At which thickness of a film with (11-20) faces does the surface energy of ScAlN2 (P3m1) come to 1.495 J/m², within 0.007 J/m²? This is determined with MACE-MPA-0 in MACE. Computations were restricted to 5, 6.7, 8.3 and 10 Å.

We start at 8.3 Å, which gives 1.404 J/m². The value is too low. Since a single run gives no direction, a second run follows at 6.7 Å, giving 1.409 J/m². Continuing in the same direction to 5 Å gives 1.497 J/m², as the last step was not large enough. This meets the target within tolerance, which ends the search.

The following table collects all runs from the preceding description, in the order in which they were made.

```
thickness (Å)  surface energy (J/m²)
8.3                            1.404
6.7                            1.409
5                              1.497
```